The question was which strain along [001] under uniaxial stress gave MgSe (rock salt) a mean nearest-neighbour distance of 2.7241 Å, within 0.0010 Å. It was answered with calculations using PBEsol in VASP 6.6.1. The set of settings at which runs could be made was restricted to 0, +1.2, +2.4 and +3.6 %.

At +3.6 %, the first run gave 2.7047 Å. A value that was too low came from the first run, which had used the setting at the end of the range. The search therefore continued with +1.2 % on the only side left, and this run gave 2.7170 Å. The last two runs, joined by a straight line, pointed to about −0.2 %. At 0 %, the closest available setting, the result was 2.7237 Å. The tolerance was met at this point, and the search ended.

The runs are tabulated below in the order in which they were performed.

```json
[
  {"strain (%)": 3.6, "mean nearest-neighbour distance (Å)": 2.7047},
  {"strain (%)": 1.2, "mean nearest-neighbour distance (Å)": 2.7170},
  {"strain (%)": 0, "mean nearest-neighbour distance (Å)": 2.7237}
]
```